For Ba2ZrSnO6 (P4/mmm), we seek the biaxial strain in the (001) plane that brings the volume per atom to 13.9 Å³, allowing a deviation of 0.1 Å³. The values come from LAMMPS 22 Jul 2025 calculations with rigid-ion Morse. Calculations are available at -2.4, -1.2, 0, +1.2 and +2.4 % and at no other settings.

A first calculation is made at -1.2 % and returns 14.2 Å³.

So far the result is too high. It is known that stretching a crystal usually gives it more volume, and this points the search toward -2.4 %. The value there is 13.9 Å³.

The target of 13.9 Å³ is thereby met within the tolerance, after two runs in all.